### The strain along [001] under uniaxial stress at which TiSn3Se4S4 (C2/m) reaches a target volume per atom

We sought the strain along [001] under uniaxial stress at which the volume per atom of TiSn3Se4S4 (C2/m) reaches 24.966 Å³, within 0.030 Å³, using r2SCAN calculations in VASP. The calculations are limited to -2.4, -1.2, 0, +1.2 and +2.4 %.

The first run, at +1.2 %, gave 24.806 Å³. So far the result is too low. It is known that stretching a crystal usually gives it more volume. The search therefore moves to +2.4 %. There the value is 24.956 Å³. This lies within the tolerance of the target value. No further runs are needed.